Selection among films that contain silicon by minimum direct gap

We search 13 films that contain silicon for a minimum direct gap of 0.63 eV, allowing a tolerance of 0.10 eV. Each candidate is treated individually with VASP at the PBE level. For each candidate, the mean nearest-neighbour distance has been determined in earlier calculations. These values are collected below.

| candidate | crystal structure | film | mean nearest-neighbour distance (Å) |
|---|---|---|---|
| Si3Pb2C5(100) | C2 | 3.7 Å | 1.872 |
| Si3GeSnC3(11-20) | P3m1 | 8.5 Å | 1.957 |
| MgSiSb2(010) | Pna2_1 | 4.5 Å | 2.588 |
| Sc2Si2O7(110) | C2/m | 5.1 Å | 1.718 |
| Si2Ge3O10(001) | – | 7 Å, Si at the surface | 1.767 |
| SiSe2(110) | I-42d | 6.3 Å | 2.206 |
| MgSiN2(110) | I-42d | 8.2 Å | 1.799 |
| Si3GeO8(001) | Immm | 9.2 Å | 1.766 |
| SnSiO4(110) | I4_1/amd | 7.0 Å | 1.742 |
| Si2GeSnC2(010) | Cm | 7.0 Å | 1.979 |
| Y2Si2SeO6(110) | – | 11 Å, Se at the surface | 1.787 |
| TiSiO4(010) | Cmmm | 9.6 Å | 1.836 |
| Mg2Si(110) | – | 11 Å, Mg at the surface | 2.718 |

The choice of the next candidate is informed by earlier results for films that contain silicon, in which the minimum direct gap tends to be smaller where the mean nearest-neighbour distance is larger. The first candidate is Si3GeSnC3(11-20), with a calculated minimum direct gap of 0.21 eV. The value lies below the target. The next candidate, Si3Pb2C5(100), has a smaller mean nearest-neighbour distance of 1.872 Å and gives 0.50 eV. A linear estimate places the target at a mean nearest-neighbour distance of about 1.834 Å. Among the candidates still available, TiSiO4(010) (1.836 Å) lies nearest and returns 0.58 eV. This identifies the crystal sought, and no further candidates need to be examined.